## Tuning the mean nearest-neighbour distance of Ga3InTe2Se2 (P3m1) by pressure

For Ga3InTe2Se2 (P3m1), the pressure that gives a mean nearest-neighbour distance of 2.5676 Å, within 0.0020 Å, is sought with PBE+D3(BJ) calculations in GPAW 26.7.0. Runs can be made at 0, 1, 2 and 4 GPa and at no other settings.

Run one: 4 GPa, with 2.5343 Å. The value so far is too low. Since pressure usually brings the atoms closer together, the next run uses 2 GPa, which gives 2.5564 Å. A straight line through the last two runs reaches the target at about 1.0 GPa. The nearest available setting, 1 GPa, gives 2.5689 Å. This is within tolerance of the target, 2.5676 Å, and the search ends after three runs.

Every run described, listed in order:

```
pressure (GPa)  mean nearest-neighbour distance (Å)
4                                            2.5343
2                                            2.5564
1                                            2.5689
```